Searching crystals of space group I-42m for a target band gap

Here the question is which of 15 crystals of space group I-42m gives a band gap of 3.7 eV. A deviation of 0.2 eV is allowed. The band gap is calculated candidate by candidate, using HSE06 in the unnamed plane-wave code. The structures came from an earlier relaxation. That relaxation used PBE. The table below shows the known mean atomic mass of each candidate.

\begin{tabular}{lr}
\hline
candidate & mean atomic mass (u) \\
\hline
SrTi2PbO6 & 48.7 \\
Zr3HfS8 & 59.1 \\
Cu2ZnSnS4 & 54.9 \\
Na3VO4 & 23.0 \\
Na3PO4 & 20.5 \\
AlFe6AsN2 & 46.5 \\
Zn2InCuSe4 & 78.1 \\
ZnAg2SnS4 & 66.0 \\
SrTi2SnO6 & 39.8 \\
CdCu2SnS4 & 60.8 \\
SrCaHf2O6 & 58.1 \\
SrCaSn2O6 & 46.1 \\
GaCd2CuS4 & 60.8 \\
BaSrRu2O6 & 52.3 \\
SrCaTi2O6 & 31.9 \\
\hline
\end{tabular}

Earlier results for crystals of space group I-42m show a trend. Those with a higher mean atomic mass mostly have a smaller band gap. This guides the choice.

Start with SrTi2PbO6. The calculation gives 3.1 eV. The value falls short. So the search moves to a lower mean atomic mass. Next is SrCaSn2O6, with 46.1 u. It yields 3.3 eV. That is too low. So the next crystal should have a lower mean atomic mass. The choice is SrTi2SnO6, with a mean atomic mass of 39.8 u. It gives 2.3 eV. The result for SrTi2SnO6 moved away from the target. This goes against the rule of thumb. So the mean atomic mass is not all that counts. The search goes on. Since the value falls short, I move to a lower mean atomic mass and choose SrCaTi2O6 (31.9 u). The result is 3.6 eV. This is the crystal we were looking for.